The search determines the pressure at which the lattice parameter c of ZnSn3O4 (P4mm) reaches 8.881 Å to within 0.030 Å, using rev-vdW-DF2 calculations in VASP. The computed data cover only the settings 0, 0.5, 1 and 2 GPa.

A first calculation at 0 GPa yields 9.450 Å. The result is too high, and because pressure usually shortens the lattice parameters, the correction points toward 1 GPa. The run there gives 9.113 Å.

By a straight line through the two latest runs, the target lies at about 1.69 GPa, so 2 GPa is next, giving 8.889 Å. The target of 8.881 Å is thus met within the tolerance.